Which of 13 crystals of space group P4/mmm has a net spin moment per atom of 0.746 μB, within 0.030 μB? We calculate net spin moment per atom for one candidate at a time, at the PBEsol level with GPAW. From earlier calculations, the density of states near the Fermi level of every candidate is already known and is given in the following table.

| candidate | DOS within 0.2 eV of the Fermi level (states/eV per atom) |
|---|---|
| MnAl3N | 0.5 |
| La2HfCoO6 | 0.2 |
| MnNi6Pd | 1.5 |
| LuTiAl2O6 | 0.3 |
| VGe2Pb | 0.5 |
| MnZn2Au | 0.4 |
| Fe6PtGe | 0.8 |
| ZrCrCN | 0.6 |
| Ta2MnFe | 0.7 |
| Zn2FeW | 0.5 |
| TaCrN2 | 0.4 |
| CoCu3 | 0.7 |
| Mn6InSnC2 | 0.8 |

Among crystals of space group P4/mmm, a higher density of states near the Fermi level has mostly gone with a larger net spin moment per atom in earlier results. The choice of candidates follows this trend. The first candidate, Zn2FeW, gives a net spin moment per atom of 0.655 μB. Since the value is too low, ZrCrCN is tried next, having a higher density of states near the Fermi level of 0.6 states/eV per atom. It yields 0.633 μB. This departure for ZrCrCN shows that density of states near the Fermi level does not fully determine the outcome. We continue with the remaining candidates. A higher density of states near the Fermi level is needed, and Ta2MnFe (0.7 states/eV per atom) is calculated next, returning 0.185 μB. With Ta2MnFe, the rule of thumb based on density of states near the Fermi level fails, and the result moves away from the target. The search continues. Next is Mn6InSnC2, whose density of states near the Fermi level of 0.8 states/eV per atom is higher. Its result is 0.732 μB. This identifies the crystal sought, which concludes the search.